Searching crystals that contain zirconium for a target longitudinal speed of sound

Search among 11 crystals that contain zirconium for one with a longitudinal speed of sound of 3.35 km/s, with a tolerance of 0.07 km/s. The longitudinal speed of sound of each candidate is calculated in turn, with MACE-MPA-0 in MACE. Earlier calculations already give the volume per atom of every candidate, listed below.

```
candidate           volume per atom (Å³)
Zr4SeC2S (P-6m2)                  16.052
ZrNb2Re (P2/m)                    18.091
ZrHfTa2Nb2N6 (Cm)                 11.147
Ba2ZrTaO6 (P4/mmm)                14.772
Zr2HfNbN4 (R3m)                   11.786
Ba3Zr2Te7 (I4/mmm)                37.459
ZrHfSiGeS8 (I-4)                  19.015
ZrCdO3 (R-3)                      13.882
ZrHfV2N4 (P4/mmm)                 10.622
ZrGaCo2 (Heusler)                 13.861
Zr2HfMoN4 (Cm)                    11.874
```

Among crystals that contain zirconium, a larger volume per atom has mostly gone with a lower longitudinal speed of sound in earlier results, so the choice is made with that in mind.

ZrCdO3 is calculated first and gives 5.54 km/s. Too high. Next is Ba3Zr2Te7, which has a larger volume per atom (37.459 Å³), giving 3.37 km/s. That matches the target within tolerance, and the search ends with this crystal.